Which of 8 crystals that contain yttrium has an effective hole mass of 0.623 mₑ, within 0.040 mₑ? We calculate the effective hole mass for one candidate at a time with revTPSS in VASP. All crystal structures had been relaxed with PBEsol before these calculations.

The table below shows the minimum direct gap of each candidate, as found in earlier calculations.

```json
[
  {"candidate": "YAlN2", "structure": "P3m1", "minimum direct gap (eV)": 2.416},
  {"candidate": "YAlN2", "structure": "C2/m", "minimum direct gap (eV)": 1.933},
  {"candidate": "Y3TaO7", "structure": "C222_1", "minimum direct gap (eV)": 3.904},
  {"candidate": "YNbO4", "structure": "P-4m2", "minimum direct gap (eV)": 2.098},
  {"candidate": "La3Y3TaNbO14", "structure": "P1", "minimum direct gap (eV)": 3.365},
  {"candidate": "YAlGa2N4", "structure": "P-42m", "minimum direct gap (eV)": 2.119},
  {"candidate": "YGa3N4", "structure": "Amm2", "minimum direct gap (eV)": 1.332},
  {"candidate": "YSc2GaN4", "structure": "Cm", "minimum direct gap (eV)": 0.677}
]
```

In crystals that contain yttrium, a larger minimum direct gap tends to come with a larger effective hole mass. Earlier results show this, and it steers the next pick.

1. Starting with YAlN2 (C2/m), we obtain 0.940 mₑ.
2. The result exceeds the target, so a smaller minimum direct gap is needed. YGa3N4 has 1.332 eV and gives 1.333 mₑ.
3. The result for YGa3N4 moved away from the target, against the rule of thumb. So minimum direct gap is not all that counts. The search goes on. Since the value is too high, the next candidate has a smaller minimum direct gap. That is YSc2GaN4, with 0.677 eV. Its result is 0.603 mₑ.

That matches the target of 0.623 mₑ. The search ends here.